Pressure as a means of setting the density of Zr (diamond)

At which pressure does the density of Zr (diamond) come to 5.45 g/cm³, within 0.04 g/cm³? This question is addressed by PBEsol calculations performed with the unnamed code. The settings considered here are limited to -2, -1, 0, 0.3, 0.7, 1.5, 3, 5, 7.5 and 10 GPa.

At 0 GPa, the first run returns 5.24 g/cm³. The present value is too low. Because pressure raises the density, the appropriate next setting is 0.3 GPa, and this yields 5.28 g/cm³. A linear estimate from the two latest runs gives approximately 1.57 GPa. Running at the nearest available setting, 1.5 GPa, yields 5.44 g/cm³. This value meets the target within the tolerance, and no further calculations are required.